### The minimum direct gap of ZrPbBr6 (single layer) as a function of biaxial strain in its plane

The question addressed is which biaxial strain in its plane brings the minimum direct gap of ZrPbBr6 (single layer) to 2.95 eV, within 0.01 eV. Answers are obtained from rSCAN calculations carried out in GPAW. The geometries were taken from an earlier relaxation with r2SCAN. Within this study, a crystal can be evaluated at -3, -1.5, 0, +1.5 and +3 % only.

The initial setting is 0 %. This gives 3.04 eV. As the result exceeds the target and its dependence on the setting is not yet known, a second point is taken at -1.5 %, which gives 3.00 eV. A straight line through the last two results reaches the target at about -3.4 %. The nearest available setting, -3 %, gives 2.95 eV. The result at -3 %, 2.95 eV, is sufficiently close to 2.95 eV. In total, three runs were needed.